## Finding the pressure that gives LaYGa2O6 (P4/mmm) the wanted density

I want to know at which pressure the density of LaYGa2O6 (P4/mmm) comes to 6.88 g/cm³, within 0.01 g/cm³. To find out, I run r2SCAN calculations in the unnamed plane-wave code. The settings at which I am able to carry out runs are 0, 2, 4 and 6 GPa.

A run at 0 GPa comes first, and it yields 6.81 g/cm³. My result is too low at this point. Since pressure raises the density, the next setting should be 4 GPa. It gives 6.94 g/cm³. The linear estimate from the last two runs puts the target at about 2.2 GPa. The nearest setting I can use is 2 GPa, and there I get 6.88 g/cm³. This result lies within the tolerance of the target value, so no further run is needed.